An effective electron mass of 0.217 mₑ, within 0.010 mₑ, is the target for a search among 15 sheets that contain indium. The calculations use PBE in GPAW, one candidate after another.

The table gives the band gap of the candidates, known from earlier calculations.

| candidate | band gap (eV) |
|---|---|
| InGe2SbS5 | 0.85 |
| AlGaIn2Se4 | 1.62 |
| InBr | 2.40 |
| Al2GaInSe4 | 2.02 |
| InBiTe2Se | 0.76 |
| Ga4In4Se5S3 | 1.59 |
| Ga7InSe5S3 | 1.77 |
| In6Se5S | 1.48 |
| InCl | 2.76 |
| YInSe2Cl2 | 2.46 |
| In8Se5S3 | 1.53 |
| YInTe2Cl2 | 1.89 |
| AlInCdS4 | 0.94 |
| InGeSbTe4 | 0.42 |
| InGeBiS4 | 0.30 |

Earlier results for sheets that contain indium show that those with a larger band gap mostly have a larger effective electron mass. This guides the choice among the candidates. The search starts with InBr, which gives 0.287 mₑ. The value is too high. With a smaller band gap of 2.02 eV, Al2GaInSe4 is next and gives 0.471 mₑ. Against the rule of thumb, Al2GaInSe4 moved the result away from the target. The band gap alone does not decide the outcome. To lower the result, a crystal with a smaller band gap is taken: AlInCdS4 (0.94 eV). Its result is 0.215 mₑ. The result lies within the tolerance, so this crystal is the one sought. The search took three runs.